The aim is to find the biaxial strain in the (0001) plane at which SrMg2N2 (P-3m1) has a band gap of 1.726 eV, to within 0.010 eV. The runs use PBEsol in VASP 6.6.1. Calculations can be done at -0.8, 0, +0.8 and +1.6 % and at no other setting.

At 0 %, the result is 1.808 eV. The value is above the target. To see which way the setting acts, we try +1.6 % and get 1.685 eV. Going by a straight line through the last two results, the target should be near +1.07 %. At +0.8 %, the nearest setting, we get 1.749 eV. The search ends without a match. The target of 1.726 eV falls between the results for +0.8 % and +1.6 %, two neighbouring settings, and neither result is close enough. +0.8 % comes nearest with 1.749 eV. Interpolating linearly puts the target at about +1.09 %.